## Selecting crystals that contain lithium by their band gap

The aim was to find which of 10 crystals that contain lithium has a band gap of 1.8 eV, within 0.2 eV. Candidates were calculated one after another using PBEsol in Quantum ESPRESSO.

The following table reports, for each candidate, the volume per atom obtained in earlier calculations.

\begin{tabular}{lr}
\hline
candidate & volume per atom (Å³) \\
\hline
CaLiHfNbO6 (F-43m) & 12.83 \\
LiAlO2 (P4/mmm) & 7.47 \\
Li2GaRh (F-43m) & 12.90 \\
Li3SbO4 (I4/mmm) & 9.19 \\
Na2Li3F5 (I4/mmm) & 10.13 \\
LiZr2BiSe6 (Pmm2) & 28.35 \\
LiLaSnP2 (Pmmm) & 20.45 \\
Li4Fe3CoS8 (R-3m) & 13.95 \\
LiNbO3 (Amm2) & 12.30 \\
Li3VO4 (I-42m) & 10.45 \\
\hline
\end{tabular}

In earlier results for crystals that contain lithium, crystals whose volume per atom is larger mostly have a smaller band gap. We rely on this trend when selecting candidates. We started with LiZr2BiSe6, which gave 0.3 eV. The last result fell short of the target. We therefore moved to a smaller volume per atom and calculated LiLaSnP2 (20.45 Å³), obtaining 0.0 eV. The value for LiLaSnP2 moved away from the target, which the rule of thumb did not predict. Other factors besides the volume per atom are involved. To raise the result, the next candidate needed a smaller volume per atom. Li4Fe3CoS8, with 13.95 Å³, gave 0.0 eV. The value was too low. The next candidate, Li3SbO4, has a smaller volume per atom of 9.19 Å³, and it gave 1.9 eV. It is therefore the crystal that was looked for. The search required four runs.